The question for CdSe (wurtzite) is at which pressure its band gap reaches 1.17 eV, within 0.01 eV. We answer it with r2SCAN calculations in VASP 6.6.1. For this study, runs are limited to 0, 2, 4, 6 and 8 GPa, with nothing in between.

Starting point: 0 GPa, which gives 1.09 eV.

The starting run used an end-of-range setting, and the result undershot. Only one side is left to try, so 4 GPa comes next, with a result of 1.24 eV.

The straight line through the two most recent runs hits the target around 2.1 GPa. At 2 GPa, the nearest available setting, we get 1.17 eV.

Close enough to the target of 1.17 eV, so we are done after three runs.